This page follows a search among 10 crystals of space group P-4m2 that contain sulfur for a shear modulus of 17.2 GPa, within 0.8 GPa. Each candidate gets its own PBEsol calculation in VASP.

The table below lists the mean nearest-neighbour distance of each candidate from earlier calculations.

| candidate | mean nearest-neighbour distance (Å) |
|---|---|
| Hg2TeS | 2.642 |
| ZnCd3S4 | 2.455 |
| Zn2SO | 2.092 |
| MgCd3S4 | 2.496 |
| Cd2TeS | 2.622 |
| Zn2TeS | 2.428 |
| ZnCuS2 | 2.257 |
| BeCuS2 | 2.125 |
| CdZnS2 | 2.382 |
| Mg3HgS4 | 2.458 |

For crystals of space group P-4m2 that contain sulfur, earlier results link a larger mean nearest-neighbour distance to a lower shear modulus in most cases, and we pick candidates accordingly.

Our first calculation, for ZnCd3S4, yields 20.2 GPa. This is too high, so we move to a crystal with a larger mean nearest-neighbour distance: MgCd3S4, with 2.496 Å. It gives 17.5 GPa. This crystal matches the target of 17.2 GPa, and the search ends.